### Adjusting pressure to reach a target band gap for CuAgCl2 (R-3m)

At which pressure does the band gap of CuAgCl2 (R-3m) reach 0.15 eV, within 0.01 eV? I answer this with PBE+D3 calculations in CP2K. The geometries come from a prior relaxation carried out with PBEsol. Runs are possible at 0, 8, 12 and 16 GPa, and at no settings outside this list.

I start at 0 GPa, which gives 0.00 eV. Because the first run, at the end of the range, gave a value that was too low, I could only move in one direction. I chose 8 GPa and obtained 0.16 eV.

With that, the target is met and no further runs are needed. Between the runs, the value would pass exactly 0.15 eV near 7.50 GPa.